Sought: the number of layers at which GaSe (P-6m2) has an electron affinity of 4.213 eV, within 0.010 eV. Calculations with PBEsol+D3(BJ) in VASP 6.6.1. Crystal structures relaxed with PBE+D3(BJ) before these calculations. Only the settings 1, 2, 3 and 4 layers are available for runs.

Starting at 2 layers, the result is 4.079 eV. The result is too low, but a single run does not give the direction. At 4 layers: 4.211 eV. That matches 4.213 eV within tolerance, and the search stops here, after two runs.